A mean nearest-neighbour distance of 2.7926 Å, to within 0.0200 Å, is wanted from among 8 crystals that contain mercury. The mean nearest-neighbour distance is worked out in SIESTA with PBE+SOC, one crystal at a time. Below are the candidates and their already known mean atomic mass.

| candidate | mean atomic mass (u) |
|---|---|
| CsHgF3 (cubic perovskite) | 78 |
| Cs2CdHgCl6 (Fm-3m) | 79 |
| HgSnTeSe (Pmm2) | 131 |
| K2HgO2 (I4/mmm) | 62 |
| HgTe (rock salt) | 164 |
| CaHgAsI (Pmm2) | 111 |
| Cs2CdHgH6 (Fm-3m) | 58 |
| Cs2CdHgF6 (Fm-3m) | 69 |

In earlier results for crystals that contain mercury, the mean nearest-neighbour distance was mostly larger where the mean atomic mass was higher. This rule, limited to crystals that contain mercury, informs the selection. First candidate: Cs2CdHgF6. It gives 2.4668 Å. Since the value is too low, CaHgAsI is chosen for its higher mean atomic mass of 111 u. Its result is 2.7820 Å. This crystal is the one sought. The search is complete after two runs.